### Selecting from crystals that contain sulfur by density

Among 8 crystals that contain sulfur, one with a density of 3.92 g/cm³ (tolerance 0.10 g/cm³) is sought. Each candidate is calculated separately, PET-OMAD-S in UPET. The mean atomic mass is already known for every candidate:

<table>
<tr><th>candidate</th><th>structure</th><th>mean atomic mass (u)</th></tr>
<tr><td>Mg2ZnSe2S</td><td>Cmc2_1</td><td>50.67</td></tr>
<tr><td>InAuS2</td><td>I-42d</td><td>93.98</td></tr>
<tr><td>PdS</td><td>NiAs type</td><td>69.24</td></tr>
<tr><td>BaSrZr2S6</td><td>P-6m2</td><td>59.98</td></tr>
<tr><td>MgCd2S3</td><td>I-4m2</td><td>57.55</td></tr>
<tr><td>Zn5TeSe2S2</td><td>Imm2</td><td>67.66</td></tr>
<tr><td>Mg5CdS6</td><td>C2/m</td><td>35.52</td></tr>
<tr><td>CdHgS2</td><td>P6_3mc</td><td>94.28</td></tr>
</table>

For crystals that contain sulfur, earlier results link mean atomic mass and density: where the mean atomic mass is higher, the density is mostly higher as well. This sets the order of the search.

The first candidate is BaSrZr2S6. Its density comes out as 4.17 g/cm³. Too high, so a crystal with a lower mean atomic mass is next: MgCd2S3 (mean atomic mass 57.55 u). It gives 3.99 g/cm³. The result is close enough to 3.92 g/cm³, and the search ends with this crystal.